Using r2SCAN in GPAW 26.7.0, we calculate the mean nearest-neighbour distance of Al (fcc) at several settings of the pressure, looking for the one that gives 2.8261 Å within 0.0060 Å. Runs are available at 0, 4, 8, 12 and 16 GPa and at no other settings.

Our starting point is 8 GPa, which gives 2.7568 Å.

A value that is too low can be corrected with some basic physics: pressure usually brings the atoms closer together. So we move to 4 GPa. This gives 2.7881 Å.

The straight line through our last two points crosses the target near -0.9 GPa. Running at 0 GPa, the closest setting, gives 2.8247 Å.

With 2.8247 Å at 0 GPa, the target is met, and the search is done after three runs.

For reference, here are all the runs from this section, in the order they were carried out.

| pressure (GPa) | mean nearest-neighbour distance (Å) |
|---|---|
| 8 | 2.7568 |
| 4 | 2.7881 |
| 0 | 2.8247 |